### A search over crystals that contain phosphorus for a target bulk modulus

Among 12 crystals that contain phosphorus, which one has a bulk modulus close to 208.1 GPa? We accept anything within 0.4 GPa. Each run is a GFN1-xTB calculation in tblite. Earlier calculations already give the volume per atom for each candidate. The table shows them.

```
candidate      structure  volume per atom (Å³)
Al3Ga3As4P2       Pmn2_1                22.367
AlGa3SbAs2P           Pm                24.117
AlGa2P3             P3m1                22.113
Al3GaIn2P6            Cm                22.995
Al5GaAs3P3            Cm                21.673
Al3Ga2InAs5P          Cm                22.823
AlGa4As3P2         I-4m2                22.877
In2AsP                C2                27.265
AlGa3In2As3P3         P1                23.475
Al3Ga2As2P3          R3m                22.064
B3P2N               Imm2                 9.739
In5SbP4              I-4                27.774
```

We can lean on earlier results for crystals that contain phosphorus. In those, the bulk modulus is mostly lower where the volume per atom is larger. So we pick candidates with that in mind. The search begins with AlGa2P3. Its bulk modulus is 69.2 GPa. We fell short. So we pick Al5GaAs3P3, which has a smaller volume per atom of 21.673 Å³. The result is 67.3 GPa. The result for Al5GaAs3P3 moved away from the target. That goes against the rule of thumb. So the volume per atom is not all that matters. We fell short. So we pick B3P2N, which has a smaller volume per atom of 9.739 Å³. The result is 207.9 GPa. This is close enough to 208.1 GPa. So this crystal is the one we wanted.